Biaxial strain in the (0001) plane needed for a given minimum direct gap in AlGa2N3 (P3m1)

At what biaxial strain in the (0001) plane is the minimum direct gap of AlGa2N3 (P3m1) equal to 2.092 eV, within 0.020 eV? LDA calculations in CP2K 2026.2 give the answer. The crystal structures were relaxed beforehand with PBEsol. Runs are possible only at the following settings: -1, 0, +1 and +2 %.

At +1 % the result is 2.270 eV. Too high. One point gives no direction, so the next run is at -1 %, with 2.412 eV. Wrong direction. The next run is on the other side, at +2 %, with 2.104 eV. This meets the target of 2.092 eV within the tolerance, and the search ends after three runs.